Tuning the lattice parameter b of NbCoCu (Imma) through the pressure

I looked for the pressure at which NbCoCu (Imma) has a lattice parameter b of 4.8223 Å, within 0.0040 Å. The runs used PBEsol in the unnamed code. We can only run it at 0, 3, 6 and 12 GPa.

First I tried 0 GPa. The result was 4.8427 Å. The value is too high. From physics, pressure usually shortens the lattice parameters. So the next run uses 6 GPa. The result is 4.8030 Å. A linear estimate from the last two runs puts the target near 3.1 GPa. I used 3 GPa, the closest setting available. The result was 4.8227 Å. So 3 GPa does it, with 4.8227 Å. In total I needed three runs.